The goal is a maximum zone-centre phonon frequency without LO shift of 765.88 cm⁻¹, with a tolerance of 20.00 cm⁻¹. We go through 11 crystals that contain tin one at a time and calculate the maximum zone-centre phonon frequency without LO shift with PET-MAD-S 1.6 in UPET.

The table below collects the volume per atom of the candidates from earlier calculations.

<table>
<tr><th>candidate</th><th>structure</th><th>volume per atom (Å³)</th></tr>
<tr><td>Ge3Sn</td><td>P3m1</td><td>26.136</td></tr>
<tr><td>NaSnBr2F</td><td>P4/mmm</td><td>30.602</td></tr>
<tr><td>Sn2Bi2Te4Se</td><td>Cm</td><td>34.573</td></tr>
<tr><td>RbSnAs</td><td>P6_3mc</td><td>33.479</td></tr>
<tr><td>GaGeSn2</td><td>Cm</td><td>22.959</td></tr>
<tr><td>SiSnAs2</td><td>I-42d</td><td>24.441</td></tr>
<tr><td>Ge2SnPb3</td><td>P3m1</td><td>34.060</td></tr>
<tr><td>TiSn2N4</td><td>I-42d</td><td>14.341</td></tr>
<tr><td>GeSn5N8</td><td>R-3m</td><td>12.647</td></tr>
<tr><td>TlCuSn2P4</td><td>I-4</td><td>23.821</td></tr>
<tr><td>Si7Ge3Sn2</td><td>Cm</td><td>22.902</td></tr>
</table>

Among crystals that contain tin, a larger volume per atom mostly goes with a lower maximum zone-centre phonon frequency without LO shift, according to earlier results. The search uses this to choose among the candidates.

1. For the first candidate, Sn2Bi2Te4Se, the calculation yields a maximum zone-centre phonon frequency without LO shift of 138.68 cm⁻¹.
2. This is too low, so the next candidate has a smaller volume per atom: TiSn2N4, at 14.341 Å³. It gives 777.58 cm⁻¹.

This meets the target of 765.88 cm⁻¹, and the search stops after two runs.